Calculations with PBE in the unnamed code were used to find the biaxial strain in the (100) plane that brought the mean nearest-neighbour distance of CsNbWO6 (Imma) to 2.0967 Å, within 0.0020 Å. We could run the calculations at 0, +1.5, +3 and +4.5 %, and at no other settings.

A first calculation at 0 % gave 2.0797 Å. So far the result was too low. It is known that stretching a crystal usually moves its atoms apart. On that basis +1.5 % was chosen next. It gave 2.0977 Å. This result was close enough to the target of 2.0967 Å, within the tolerance, and the search was finished. For exactly 2.0967 Å, interpolation between the runs gave a setting of about +1.42 %.